### Finding a wanted minimum direct gap among sheets that contain gallium

The aim is to find, among 10 sheets that contain gallium, one with a minimum direct gap of 0.56 eV ± 0.05 eV. Candidates are calculated one by one with PBE+D3(BJ) in VASP. For each candidate, the mean nearest-neighbour distance from earlier calculations is shown in the table.

```
candidate	form	mean nearest-neighbour distance (Å)
GaSBr	2 layers	2.4589
GaInSe2	turned 180°, Se over Se	2.5718
Ga2In2TeSe3	single layer	2.5454
GaTlTeSe	single layer	2.6603
AlGaO3	single layer	1.8323
GaGeTe	2 layers	2.5209
GaSbTeSe2	2 layers	2.7633
GaInTe2	turned 180°, Te over a hollow	2.6982
Ga2SeS	turned 180°, S over Ga	2.4095
GaInSe3	single layer	2.5048
```

The choice is guided by earlier results for sheets that contain gallium. In these, the minimum direct gap is mostly smaller where the mean nearest-neighbour distance is larger.

The search begins with Ga2In2TeSe3. The calculated minimum direct gap is 1.12 eV.

The value is above the target, so we pick a larger mean nearest-neighbour distance. GaInTe2 has 2.6982 Å and gives 0.85 eV.

To bring the value down, a crystal with a larger mean nearest-neighbour distance is chosen. This is GaSbTeSe2 (2.7633 Å), which gives 0.54 eV.

This meets the target of 0.56 eV. The search ends here.